Here we look for a strain along [0001] under uniaxial stress that brings the uniaxial stress of CoPdSeO (R3m) to 2.2 GPa. The tolerance is 0.4 GPa. The runs use PBEsol in SIESTA 5.4.2. The calculations can be done at -1.5, -0.75, +0.75 and +1.5 %. No other settings are available.

The first run, at -1.5 %, gives -4.0 GPa. With the value too low, we look to what we know: more stretching needs more tensile stress. This points to +0.75 %, which gives 2.1 GPa. The search ends here, after two runs, since this result meets the target within the tolerance.